Using HSE06@PBE in GPAW, we calculate the electron affinity of 12 films that contain gallium one by one until one reaches 4.106 eV within 0.080 eV. All calculations use structures relaxed with PBEsol. The band gap of each candidate is known from earlier calculations:

\begin{tabular}{lrrr}
\hline
candidate & crystal structure & film & band gap (eV) \\
\hline
Al3Ga2As3P2(010) & Cm & 5.9 Å & 0.988 \\
AlGa5P6(010) & Cm & 17.3 Å & 1.715 \\
GaAlAs2(11-20) & R3m & 4.0 Å & 2.386 \\
Al5GaN6(10-10) & – & 9 Å, Al at the surface & 4.114 \\
Al2GaN3(100) & Cmc2\_1 & 9.4 Å & 3.941 \\
GaInS2(100) & Pmn2\_1 & 3.8 Å & 1.925 \\
GaBN2(11-20) & R3m & 4.3 Å & 2.047 \\
AlGaInN3(11-20) & P3m1 & 6.5 Å & 2.175 \\
AlGa4As5(100) & Imm2 & 4.0 Å & 2.265 \\
Ga3Sb2P(10-10) & – & 11 Å, P at the surface & 0.916 \\
GaN(110) & zinc blende & 6.4 Å & 2.820 \\
Al4GaAs5(100) & Imm2 & 6.0 Å & 0.824 \\
\hline
\end{tabular}

Among films that contain gallium, a larger band gap has mostly gone with a smaller electron affinity in earlier results, and the choice follows this. Starting with GaAlAs2(11-20), we obtain an electron affinity of 3.431 eV. This is too low, so next is a crystal with a smaller band gap: Al3Ga2As3P2(010), with 0.988 eV. It gives 4.800 eV. A straight line through the last two results puts the target at a band gap of about 1.697 eV. Of the remaining candidates, AlGa5P6(010) comes nearest (1.715 eV) and gives 4.109 eV. That matches the target of 4.106 eV, so this crystal is the one sought. The search ends after three runs.